### Tuning the mean nearest-neighbour distance of PtSnS4 (P-3m1) by biaxial strain in the (0001) plane

We searched for the biaxial strain in the (0001) plane that brought the mean nearest-neighbour distance of PtSnS4 (P-3m1) to 2.495 Å, to within 0.001 Å, using PBE+D3(BJ) calculations in GPAW. Only a fixed set of settings was available for the simulations: -1, 0, +1 and +2 %.

The first run, at 0 %, gave 2.486 Å.

With the current value too low, the search drew on a basic fact: stretching a crystal usually moves its atoms apart. Following it, the next run was made at +1 % and gave 2.495 Å.

This result fell within the tolerance, so no further runs were needed. In all, the search took two runs.